## Which of the point defects in crystals that contain silicon reaches the wanted substitution energy

This section follows a search through 8 point defects in crystals that contain silicon for a substitution energy of 0.9 eV, with a tolerance of 0.1 eV, where each candidate was calculated in turn with PBEsol in GPAW 26.7.0.

Earlier calculations give the distance to the site's neighbours of every candidate, and these values are collected in the following table.

| candidate | crystal structure | defect | mean distance to neighbours (Å) |
|---|---|---|---|
| Si11Ge5 | Pm | Ga-doped, cell of 32 atoms | 2.4147 |
| Si3Ge2 | C2/m | Sb-doped, cell of 30 atoms | 2.6154 |
| Si6Ge | Cm | Sn-doped, cell of 28 atoms | 2.5414 |
| Si5GeSn2 | Cmm2 | As-doped, cell of 32 atoms | 2.5643 |
| CoNi3Si2 | Pmc2_1 | Sb-doped, cell of 24 atoms | 2.5056 |
| Si3Sn | R3m | B-doped, cell of 28 atoms | 2.1599 |
| SiC3 | P3m1 | As-doped, cell of 36 atoms | 1.8709 |
| RuSi | CsCl type | Ga-doped, cell of 32 atoms | 2.5669 |

Among point defects in crystals that contain silicon, a larger distance to the site's neighbours has mostly gone along with a lower substitution energy in earlier results, which served as a guide in this search.

The first candidate is Ga-doped Si11Ge5, whose substitution energy comes out as 0.4 eV. Since the result lies below the target, the next candidate has a smaller distance to the site's neighbours. It is B-doped Si3Sn, at 2.1599 Å, and it gives 0.9 eV. This is the crystal the search was looking for, so no further candidates were examined.